The aim is to find, among 11 crystals of two elements, one with a volume per atom of 15.71 Å³ within 0.70 Å³. Candidates are calculated one at a time with r2SCAN in the unnamed code. Known values of the mean atomic mass for the candidates are as follows.

```
candidate    structure  mean atomic mass (u)
TiO2            rutile                 26.62
MgI2          fluorite                 92.70
CuO            WC type                 39.77
Al2Pt           I4/mcm                 83.01
ZrSe2        CdI2 type                 83.06
Al3Cu2            C2/m                 41.61
OsSe       zinc blende                134.60
ZnO           P6_3/mmc                 40.69
KF           rock salt                 29.05
Al2O3         corundum                 20.39
HgH          NiAs type                100.80
```

For crystals of two elements, previous results indicate that the volume per atom is mostly larger where the mean atomic mass is higher. Candidates are chosen accordingly. The search begins with Al2O3. Its volume per atom is calculated as 8.49 Å³. As the value is below the target, Al3Cu2 is tried next, having a higher mean atomic mass (41.61 u). It yields 14.54 Å³. Since the result is too low, Al2Pt is chosen next for its higher mean atomic mass of 83.01 u. The result is 16.06 Å³. This matches the target of 15.71 Å³ within the tolerance, so the search is complete.